The volume per atom of Ge2TeS (R3m) should come to 23.936 Å³, within 0.020 Å³. I searched for the biaxial strain in the (0001) plane that does this, using rev-vdW-DF2 in VASP 6.6.1. Keep in mind that the settings are limited to -0.5, 0, +0.5 and +1 %.

I began with a run at 0 %. It came out at 23.838 Å³. The value is too low. From physics, stretching a crystal usually gives it more volume. So the next run uses +1 %. The result is 24.045 Å³. From the last two runs, a linear estimate gives roughly +0.47 %. So I ran +0.5 %, the nearest setting. That gave 23.939 Å³. This lies within the tolerance of the target. The search took three runs.